At which biaxial strain in the (001) plane does the volume per atom of PtSnTe2S2 (P2/m) reach 24.033 Å³, within 0.050 Å³? Calculations with PBEsol in VASP answer this. Runs could be performed at -1.5, -0.75, 0, +0.75 and +1.5 % and at no other settings.

A first calculation at 0 % gives 24.283 Å³.
The value so far was too high. Since stretching a crystal usually gives it more volume, the next run moved to −1.5 %, which gave 23.826 Å³.
Drawing a straight line through the last two results puts the target near −0.82 %, so the next run is at −0.75 %, the closest setting available. It gives 24.058 Å³.
Since this is within the tolerance of the target value, the search was complete after three runs.